For Na3AsSe4 (P-42_1c), the thickness of a film with (100) faces is sought at which the ionisation energy comes to 5.556 eV, with a tolerance of 0.010 eV. Each run is a PBE calculation in GPAW 26.7.0. Calculations are available only at 7.4, 11.1, 14.8 and 18.6 Å.

The initial run is made at 18.6 Å and gives 5.503 eV. A value that is too low at the extreme setting of the range leaves only one direction open. The search continued with 14.8 Å and obtained 5.527 eV.

Since the last step did not go far enough, the setting is advanced to 11.1 Å, which yields 5.560 eV. With this result inside the tolerance, the search is complete.